Target: a volume per atom of 23.39 Å³ for Ge2SnO6 (C2), within 0.20 Å³, to be reached by adjusting the share of O replaced by S. Runs use MACE-MPA-0+D3(BJ) in MACE 0.3.16. Runs are possible only at 0, 33.3, 66.7, 83.3 and 100 %.

Starting at 66.7 %: 21.24 Å³.

The value is below the target. A single run says nothing about direction, so 33.3 % is tried as well and gives 17.58 Å³.

Following a straight line through the last two runs, about 86 % should hit the target. At 83.3 %, the nearest setting available, the result is 22.83 Å³.

Right direction, but too short a step. Going further, to 100 %, gives 23.71 Å³.

Search ends without a match. 23.39 Å³ lies between the results of the neighbours 83.3 % and 100 %, yet both miss the tolerance. 100 % comes closest at 23.71 Å³, and linear interpolation puts the target near 94 %.